The task was to find which of 14 crystals of space group P-43m had a density of 4.662 g/cm³, within 0.200 g/cm³. The density was calculated with WC in SIESTA for one candidate at a time. The following table lists the candidates with their mean atomic mass, which did not need to be calculated.

```
candidate	mean atomic mass (u)
Mg3Sb2P4	48.9
TaCu3Te4	110.2
Hg3PbTe4	164.9
Ga3InSb4	101.4
Zn3CdSe4	78.1
Cu3AgI4	100.8
Zn3CdO4	46.6
Ga3AlN4	36.5
ZnCd3S4	66.4
Nb4GeC3	60.0
Si5Sn3	62.1
VCu3Se4	69.7
Al3InSb4	85.4
ScAl3N4	22.7
```

Among crystals of space group P-43m, a higher mean atomic mass had mostly come with a higher density in earlier results, so this trend was followed when picking candidates.

The first calculation was for Si5Sn3, and the result was 4.062 g/cm³. This was too low, so a crystal with a higher mean atomic mass was chosen next: Zn3CdSe4, whose mean atomic mass was 78.1 u. It gave 5.310 g/cm³. A linear estimate based on the last two results gave a mean atomic mass of about 69.8 u. The closest remaining candidate, VCu3Se4 at 69.7 u, gave 5.520 g/cm³. The result for VCu3Se4 did not follow the rule of thumb and moved away from the target. Other factors besides the mean atomic mass must have played a part, and the search went on. To bring the value down, a candidate with a lower mean atomic mass was needed. The choice was ZnCd3S4, at 66.4 u, and its result was 4.690 g/cm³. This identified the crystal that had been sought, so no more candidates were checked.